We search for the pressure that brings the minimum direct gap of N (Immm) to 7.2 eV. The tolerance is 0.1 eV. All runs use rev-vdW-DF2 in Quantum ESPRESSO. Calculations can be done for 0, 1.5, 3 and 6 GPa and for no other setting.

We start at 6 GPa. The result is 6.8 eV. The first run sat at the edge of the available settings. Its value came out too low. All remaining candidates lie on one side, and 3 GPa is next. It yields 7.0 eV. A straight line through the two latest points suggests 0.0 GPa. Running at 0 GPa, as close as the settings allow, gives 7.4 eV. The last two runs, joined by a straight line, hit the target near 1.5 GPa. The closest available setting is 1.5 GPa, which gives 7.2 eV. This result meets the target. The search stops after four runs.